## Reaching a target lattice parameter c in BaZrSeO2 (P4/mmm) through the pressure

The question is at which pressure the lattice parameter c of BaZrSeO2 (P4/mmm) reaches 5.117 Å, within 0.010 Å. I answered it with PET-MAD-S 1.6 calculations in UPET. Only 0, 2.5, 5 and 10 GPa are available as settings for the runs.

I started at 5 GPa, which gives 5.211 Å.
So far the value is too high. The next setting follows from the fact that pressure usually shortens the lattice parameters, which points to 10 GPa. Its result is 5.122 Å.
This is close enough to 5.117 Å, and the search ends after two runs.